Which of the 12 films that contain cerium has a net spin moment per atom of 0.15 μB, within 0.02 μB? To answer this, candidates were calculated one after another with PBEsol in VASP 6.6.1.

Prior calculations have established the mean nearest-neighbour distance of all the candidates, and we summarise them as follows.

```
candidate      crystal structure                     film  mean nearest-neighbour distance (Å)
CeZnSbO(100)              P4/nmm                    6.1 Å                                 2.43
CeTe(001)              rock salt                    6.2 Å                                 3.13
Ce2TeN(001)                    –   12 Å, N at the surface                                 2.52
Ce2TeS(001)                    –   12 Å, S at the surface                                 2.92
Ce2BiO2(101)              I4/mmm                    7.6 Å                                 2.42
CeAuSb2(100)              P4/nmm                    4.4 Å                                 2.83
CeRuPO(100)               P4/nmm                    7.9 Å                                 2.25
La3Ce2(0001)                   –  15 Å, Ce at the surface                                 3.48
CeSi(010)                   Pnma                    5.8 Å                                 2.70
CePt(110)                   Cmcm                    7.2 Å                                 2.82
CeNi2B2C(100)             I4/mmm                    5.4 Å                                 1.83
CeBiS2O(100)              P4/nmm                    6.0 Å                                 2.53
```

Among films that contain cerium, earlier results show that a larger mean nearest-neighbour distance generally goes with a larger net spin moment per atom. This trend guided the choice of candidates. The first candidate, CePt(110), gave a net spin moment per atom of 0.41 μB. With the result above the target, the search moved to CeRuPO(100), whose mean nearest-neighbour distance is smaller at 2.25 Å, and obtained 0.11 μB. Joining the last two results by a straight line gives a mean nearest-neighbour distance of approximately 2.33 Å for the target. The candidate nearest to this, Ce2BiO2(101) (2.42 Å), returned 0.23 μB. The search was therefore concluded without a match. The results, taken together with the guiding rule, place the mean nearest-neighbour distance of the sought crystal between 2.25 Å and 2.42 Å, whereas no remaining candidate lies in that interval. Of the crystals examined, CeRuPO(100) came nearest, with 0.11 μB.